We want to find, among 12 crystals that contain caesium, one with a band gap of 1.8 eV give or take 0.2 eV. Each candidate is calculated in turn using GPAW with PBE0@PBE. We started from structures that had been relaxed with PBEsol. Each candidate's mean atomic mass is available from the outset and is listed below.

| candidate | mean atomic mass (u) |
|---|---|
| CsAuSe (Cmcm) | 136.28 |
| CsKMgS2 (P-4m2) | 52.09 |
| Cs3BrCl2 (P-3m1) | 91.59 |
| CsAu (CsCl type) | 164.94 |
| CsPbI3 (cubic perovskite) | 144.16 |
| Cs2Pb2BrCl5 (Cmmm) | 93.74 |
| Cs4IClF2 (P4/m) | 91.50 |
| CsNaF2 (R-3m) | 48.47 |
| CsSnI3 (Pnma) | 126.46 |
| Cs2LiBiBr6 (Fm-3m) | 96.12 |
| CsCdF3 (cubic perovskite) | 60.46 |
| CsCdN3O6 (R3) | 34.85 |

Earlier results for crystals that contain caesium show that those with a higher mean atomic mass mostly have a smaller band gap. This guides which candidate to try next. First up is CsKMgS2. The calculation gives a band gap of 3.8 eV. We need to come down, so we try Cs2Pb2BrCl5, whose mean atomic mass of 93.74 u is higher. The calculation gives 3.3 eV. Too high, so we pick a candidate with a higher mean atomic mass. CsSnI3 has 126.46 u and gives 3.3 eV. That is too high, so we move to a crystal with a higher mean atomic mass: CsAu, at 164.94 u. It gives 1.7 eV. Since the value is within the tolerance, this is the crystal the search was meant to find.